Here the candidates are 11 crystals of space group Pm that contain tin, and the target is a longitudinal speed of sound of 3.257 km/s within 0.080 km/s. We compute it with MACE-MPA-0 in MACE for one crystal at a time. The mean nearest-neighbour distance of every candidate is already known from previous calculations. The values are collected here:

| candidate | mean nearest-neighbour distance (Å) |
|---|---|
| Au3Pd5Sn8 | 2.7725 |
| CdSnH2O4 | 1.4379 |
| Si2SnPbO8 | 1.8907 |
| ZnCdSn2O4 | 2.1125 |
| Mn3Cu2AuSn2 | 2.6950 |
| Cd3Ni2Ag2Sn3 | 2.7059 |
| Cu5AgSn2 | 2.6621 |
| Cd3Ni2AgPtSn3 | 2.6884 |
| Ag2PdSn | 2.8524 |
| GeSnBiSb3Te8 | 3.0048 |
| Si4Ge3Sn2Pb2C5 | 2.0907 |

For crystals of space group Pm that contain tin, earlier results suggest a simple rule: a larger mean nearest-neighbour distance usually means a lower longitudinal speed of sound. We let this rule steer the search.

We start with GeSnBiSb3Te8 and obtain 2.746 km/s.

As the value falls short of the target, the next candidate is chosen with a smaller mean nearest-neighbour distance. This is Au3Pd5Sn8 (2.7725 Å), which yields 3.390 km/s.

Fitting a straight line to the last two results points to a mean nearest-neighbour distance of about 2.8205 Å. The nearest candidate left is Ag2PdSn with 2.8524 Å, and we find 3.256 km/s.

So this is the crystal we were looking for.